We look for the strain along [111] under uniaxial stress that gives Li3Bi (Fm-3m) a mean nearest-neighbour distance of 2.83 Å, to within 0.01 Å. Each run is a PBEsol calculation in VASP 6.6.1. Each run must use one of the listed settings. These are -2.25, -1.5, -0.75 and 0 %.

Run one is at 0 %. It yields 2.88 Å. Our value is too high. Because stretching a crystal usually moves its atoms apart, the search moves toward -1.5 %. That run gives 2.83 Å. The result matches 2.83 Å within the tolerance. We stop here.